Which of 15 crystals that contain hafnium has a formation energy of -0.785 eV/atom, to within 0.100 eV/atom, is determined by calculating one candidate after another with MACE-MPA-0 in MACE. Values of mean nearest-neighbour distance from earlier calculations are given below for all candidates.

<table>
<tr><th>candidate</th><th>structure</th><th>mean nearest-neighbour distance (Å)</th></tr>
<tr><td>BaHfGe</td><td>P4/nmm</td><td>3.024</td></tr>
<tr><td>Zr2HfSiO8</td><td>Pmm2</td><td>1.984</td></tr>
<tr><td>ZrHf3AsC3</td><td>Pmmm</td><td>2.348</td></tr>
<tr><td>Zr4HfO10</td><td>I4/mmm</td><td>2.223</td></tr>
<tr><td>Hf4WC5</td><td>R-3m</td><td>2.274</td></tr>
<tr><td>Hf5VC4</td><td>P-3m1</td><td>2.220</td></tr>
<tr><td>ZrHfMoSi6</td><td>P2</td><td>2.585</td></tr>
<tr><td>Hf3TiN4</td><td>Pm-3m</td><td>2.240</td></tr>
<tr><td>ZrHfO4</td><td>R-3m</td><td>2.201</td></tr>
<tr><td>Sc3ZrHf2FeTe2</td><td>Amm2</td><td>2.819</td></tr>
<tr><td>BaSrHfSnO6</td><td>P4mm</td><td>2.231</td></tr>
<tr><td>Ca2HfSnO6</td><td>P4mm</td><td>2.112</td></tr>
<tr><td>Hf3Si2GeSn2O16</td><td>Pmm2</td><td>1.901</td></tr>
<tr><td>Zr2HfGe3O9</td><td>P-3m1</td><td>2.104</td></tr>
<tr><td>BaSrHfSnO6</td><td>F-43m</td><td>2.248</td></tr>
</table>

Earlier results for crystals that contain hafnium show that those with a larger mean nearest-neighbour distance mostly have a higher formation energy. This was used to guide the choice of candidates. For Zr2HfSiO8, the first candidate, the formation energy is calculated to be -3.079 eV/atom. With the result below the target, ZrHf3AsC3 is selected next for its larger mean nearest-neighbour distance of 2.348 Å. This yields -0.795 eV/atom. This is within the tolerance of the target, -0.785 eV/atom, and this crystal is therefore identified as the one sought. The search ended after two runs.